Among 11 crystals of four elements, I looked for one with a minimum direct gap of 2.47 eV within 0.10 eV, calculating the minimum direct gap with HSE03 in VASP 6.6.1 for one candidate at a time. For the geometries, I used structures relaxed beforehand with a different method, PBEsol.

The candidates and their known mean atomic masses are shown in the table below.

```
candidate   structure  mean atomic mass (u)
RbSr2AsBr2      P-6m2                  82.6
Ba2TaSbO6         R-3                  67.3
Mg2VBO6            R3                  20.6
Ba2TiSnO6       Fm-3m                  53.7
BaSc2ZrO6         R32                  41.4
In3SbAsP         Imm2                  95.4
SiGeN2O          P2_1                  28.9
SrTaSbO6        F-43m                  54.0
SrCaZr2O6       Fm-3m                  40.6
KScTi2O6        I-42m                  27.6
SrTi2PbO6        I4mm                  48.7
```

Among crystals of four elements, a higher mean atomic mass has in earlier calculations mostly gone together with a smaller minimum direct gap, and I relied on this to choose the next candidate.

1. The search opened with KScTi2O6, which yielded 3.23 eV.
2. This is too high, so I turned to a crystal with a higher mean atomic mass: BaSc2ZrO6, whose mean atomic mass is 41.4 u. It gave 4.28 eV.
3. The calculation for BaSc2ZrO6 departs from the rule of thumb, moving away from the target. Other factors besides the mean atomic mass evidently play a role. I proceeded with the search. Since the result is above the target, the next candidate was Ba2TaSbO6, with a higher mean atomic mass of 67.3 u. This gave 2.48 eV.

This matches the target of 2.47 eV within the tolerance, so the search ended here after three runs.